We look for the biaxial strain in the (001) plane that brings the minimum direct gap of GeSnO4 (Cmmm) to 0.87 eV, allowing a deviation of 0.02 eV. Each run uses AM05 in Elk 10.4.9. These calculations use structures that had already been relaxed with PBEsol. Keep in mind that the crystal can be computed at 0, +1, +2 and +3 % only.

At 0 %, the first calculation gives 1.02 eV. Next comes +1 %, which gives 0.92 eV. It is chosen because the first run, made at the extreme setting, gave a value that was too high, so only settings on the opposite side are left to try. We are moving the right way but have not arrived yet, so we continue to +3 %. The result is 0.77 eV. The linear estimate from the last two runs is about +1.7 %. The closest setting we can use is +2 %, and there the result is 0.84 eV. The settings +1 % and +2 % are neighbours, and the target of 0.87 eV lies between their results, but neither result is within the tolerance. The closer of the two is +2 %, with 0.84 eV. A straight line between the two results reaches the target at about +1.6 %.

Every calculation mentioned above appears in the table below, listed in the order it was run.

| strain (%) | minimum direct gap (eV) |
|---|---|
| 0 | 1.02 |
| 1 | 0.92 |
| 3 | 0.77 |
| 2 | 0.84 |